The aim is a crystal with a maximum atomic spin moment of 1.33 μB, within 0.08 μB, chosen from 12 crystals of two elements. Candidates are calculated one by one with PBEsol+SOC in VASP 6.6.1. I should add that the structures themselves were relaxed earlier with PBEsol, not with the method used for these values. For each candidate the density of states near the Fermi level is already available from earlier calculations. I list them here.

```
candidate   structure  DOS within 0.2 eV of the Fermi level (states/eV per atom)
Fe3Sn        P6_3/mmc                                                      0.657
MnSn2          P4/mmm                                                      0.701
MnFe             R-3m                                                      1.598
Co3As           Pm-3n                                                      1.542
Mn3Ge           Pm-3n                                                      1.497
Co3Pt2          P-3m1                                                      0.968
FeNi           P4/mmm                                                      0.638
Mn3N2          I4/mmm                                                      0.709
CrRh3      Cu3Au type                                                      0.920
CrB2           P6/mmm                                                      0.861
MnB2           P6/mmm                                                      0.308
CoNi2           P-3m1                                                      1.200
```

For crystals of two elements, I know from earlier results that the maximum atomic spin moment mostly falls as the density of states near the Fermi level rises. Where I need a smaller maximum atomic spin moment, I pick a candidate whose density of states near the Fermi level is higher. To begin, I calculate Fe3Sn and obtain a maximum atomic spin moment of 2.21 μB. Since the value lies above the target, I choose a crystal with a higher density of states near the Fermi level. This is Co3Pt2 (0.968 states/eV per atom), which gives 1.81 μB. A straight line through the last two results puts the target at a density of states near the Fermi level of about 1.341 states/eV per atom. Of the crystals left, CoNi2 comes nearest, at 1.200 states/eV per atom, and it gives 1.67 μB. Too high, then. I move to Co3As, whose density of states near the Fermi level is higher at 1.542 states/eV per atom, and get 1.36 μB. That is within the tolerance, so this is the crystal I was looking for.